The aim is to find the pressure at which NaMgHBr2 (Pmmm) has a minimum direct gap of 3.94 eV, to within 0.01 eV. The runs use PBEsol in VASP 6.6.1. Only the settings 0, 0.5, 1, 1.5 and 2 GPa are available, so the search is limited to these values.

The first run, at 0 GPa, gives 3.82 eV. The value from the first run, made at the extreme setting, is too low. With only one direction left, we take 1 GPa next. The result is 3.91 eV.

Following a straight line through the two latest results, the target should lie near 1.33 GPa. The run at 1.5 GPa, the nearest setting, gives 3.94 eV. That is within the tolerance, and the search ends after three runs.